**Tuning the formation energy of KLaCl4 (R-3m) through the share of Cl replaced by Br**

The aim is to find the share of Cl replaced by Br at which the formation energy of KLaCl4 (R-3m) reaches -2.2626 eV/atom, within 0.0200 eV/atom. Calculations with PBE in Quantum ESPRESSO are used to answer this. At settings other than 0, 25, 50, 75 and 100 %, no runs could be done.

A first run at 0 % results in -2.3072 eV/atom. With the first run at the limit of the range and its value too low, only the settings on the far side were left to try. 50 % came next and gave -2.1520 eV/atom. A linear estimate from the last two runs puts the target at about 14 %, so the next run is at 25 %, the nearest setting available. It gives -2.2207 eV/atom. Both 0 % and 25 % miss the target of -2.2626 eV/atom, one from above and one from below, and no setting lies between them. The closer one is 25 %, which gave -2.2207 eV/atom. Drawing a straight line between the two results gives about 13 % for the target.